# Mean nearest-neighbour distance across crystals of space group P2/m: finding a match to the target

Out of 11 crystals of space group P2/m, which one has a mean nearest-neighbour distance of 1.9807 Å within 0.0400 Å? Candidates are calculated one at a time with r2SCAN in the unnamed code to answer this. The mean atomic mass, known beforehand for all candidates, is given in the table below.

```
candidate	mean atomic mass (u)
NbW3O8	64.37
Bi4S3O3	98.01
NbWMo2	117.16
ZnSnPb2Te4	138.61
HfTiMo2O8	45.52
ReMoO6	47.27
NbMoAs4	81.42
ZrSiGe2O8	32.71
Li2YSbSe4	67.55
ZrNbMo2	94.01
TiMo3	83.93
```

Earlier results for crystals of space group P2/m show that those with a higher mean atomic mass mostly have a larger mean nearest-neighbour distance, which helps guide the choice of the next candidate.

1. The first candidate is Li2YSbSe4, and its mean nearest-neighbour distance comes out at 2.8416 Å.
2. The result is too high, so a crystal whose mean atomic mass is lower comes next. That is ZrSiGe2O8 (32.71 u), which gives 1.8516 Å.
3. A straight line through the last two results puts the target at a mean atomic mass of about 37.25 u. Of the remaining candidates, HfTiMo2O8 comes closest at 45.52 u, and it gives 2.0011 Å.

That matches the target of 1.9807 Å, and the search ends after three runs.